# Adjusting the biaxial strain in the (001) plane to set the in-plane stress of ZrTiGe (Cmcm)

For ZrTiGe (Cmcm), the goal is an in-plane stress of 3.304 GPa within 0.600 GPa, and PBEsol calculations in SIESTA are used to find the biaxial strain in the (001) plane that achieves it. Runs were possible at -2.4, -1.2, +1.2 and +2.4 % and at no other settings, which limits the question to these points.

A first calculation at -1.2 % gives -3.486 GPa. The value so far was too low. Because more stretching needs more tensile stress, the next run used +1.2 %, which gave 3.041 GPa. This lies within the tolerance, so the search ends here.